This part of the data set asks at which share of Mo replaced by W the density of TiMoSe4 (P-6m2) reaches 6.3 g/cm³, within 0.1 g/cm³. The answer comes from calculations with PBE+D3(BJ) in VASP. The data set contains runs for 0, 33.3, 66.7 and 100 %, and for no other settings.

The first setting tried is 33.3 %, and the result is 6.7 g/cm³.

The result lies above the target. To learn which way to go, a second run is made at 0 %, giving 6.3 g/cm³. The result is within the tolerance, so the search stops here.